Which of 8 crystals that contain scandium has a formation energy of −2.454 eV/atom within 0.070 eV/atom? To answer this, the formation energy was calculated candidate by candidate using MACE-MPA-0 in MACE.

Earlier calculations give the following values of the mean nearest-neighbour distance for the candidates.

| candidate | structure | mean nearest-neighbour distance (Å) |
|---|---|---|
| ScBiO3 | R-3c | 2.16 |
| LaScAs2O8 | I-4m2 | 1.83 |
| Sc5InN6 | P2/m | 2.25 |
| Sc3GaN4 | Pmmm | 2.21 |
| SrSc2ZrO6 | P2_1/c | 2.04 |
| ScAlGa3InN6 | Cm | 1.97 |
| Sc6ZnInC2 | P4/mmm | 2.44 |
| YSc3Ga3In2As9 | P31m | 2.72 |

Within crystals that contain scandium, earlier results link a larger mean nearest-neighbour distance to a higher formation energy in most cases. The candidates were chosen on this basis.

The calculation for ScAlGa3InN6, taken first, yields −0.703 eV/atom.

Since the value exceeds the target, LaScAs2O8 was taken next because of its smaller mean nearest-neighbour distance of 1.83 Å. The result is −2.416 eV/atom.

The result matches the target of −2.454 eV/atom within the tolerance, so this is the crystal sought.